This search concerns 10 crystals of four elements, of which one with an effective electron mass within 0.010 mₑ of 0.291 mₑ is to be found. Each candidate is evaluated separately in the unnamed code with HSE06.

For each candidate, the band gap has been obtained in earlier calculations. These values are listed here.

```
candidate         band gap (eV)
Lu2ScAlO6 (C2/m)           5.56
ScAlIn2O6 (C2/m)           3.24
LiYRhSb (F-43m)            1.03
LiScRhSb (F-43m)           1.18
Ga6SbAsP4 (C222)           1.52
ZrSnPb2O6 (Pmm2)           3.86
Li6Si2SnF18 (P3)           8.67
LiLuRhSb (F-43m)           0.91
ScAlGa2O6 (C2/m)           3.61
Na2BiSbO4 (C2)             2.21
```

In earlier results for crystals of four elements, the band gap and the effective electron mass mostly rise together: a larger band gap goes with a larger effective electron mass. This trend is used in selecting the next candidate.

A first calculation for LiScRhSb gave an effective electron mass of 0.412 mₑ.

Since the value was above the target, LiLuRhSb was tried next, with a smaller band gap of 0.91 eV. The result was 0.289 mₑ.

This is within the tolerance of the target, so this crystal is the one sought, and the search was ended after two runs.